Choosing the biaxial strain in the (001) plane at which ZrVSiGe (Pmm2) attains a required in-plane stress

This section looks for the biaxial strain in the (001) plane at which the in-plane stress of ZrVSiGe (Pmm2) comes to -5.618 GPa (to within 0.500 GPa). The calculations use PBEsol in GPAW. The choice of settings is limited to -2.4, -1.2, +1.2 and +2.4 %, and no further values can be calculated.

The first run, at +1.2 %, gives 2.700 GPa.
The current value is too high. It is known that more stretching needs more tensile stress, so the appropriate next step is -1.2 %, for which the value is -2.739 GPa.
From the last two runs, a linear estimate places the target near -2.5 %. The run at -2.4 %, the nearest available, yields -5.788 GPa.
At -2.4 %, with -5.788 GPa, the target of -5.618 GPa is met. This took three runs.